The aim is to find the pressure at which CuBiAsCl (R3m) has a minimum direct gap of 0.79 eV (tolerance 0.01 eV). Calculations were run with LDA in VASP 6.6.1. Geometry relaxation was done separately with PBE+D3(BJ), and the resulting structures were used as they stood. The available settings are limited to 0, 1, 2, 3 and 4 GPa.

At 0 GPa, the starting point, the result is 0.58 eV. An undershoot at the very first run, which used the outermost setting, leaves a single direction open. Moving one step in that direction, to 2 GPa, gives 0.73 eV. On a straight-line estimate the target falls at about 2.8 GPa, so the next run is at the nearest setting, 3 GPa. It gives 0.79 eV. This meets the target within the tolerance, and the search finished after three runs.